Question: at which share of H replaced by O does the volume per atom of ZrH2 (fluorite) reach 9.6 Å³, within 0.1 Å³? Calculations with PBE in GPAW 26.7.0 are used to answer it. Runs are possible only at the following settings: 0, 12.5, 50, 75 and 100 %.

Run 1 is made at 100 %. Result: 11.1 Å³.
Because the starting setting lies at the edge of the range and its result is too high, the remaining settings all lie on one side. Of these, 50 % is run next and yields 10.6 Å³.
The previous step went the right way but fell short. At 12.5 %, further along, the result is 9.6 Å³.
The result matches 9.6 Å³ within the tolerance. The search ends here.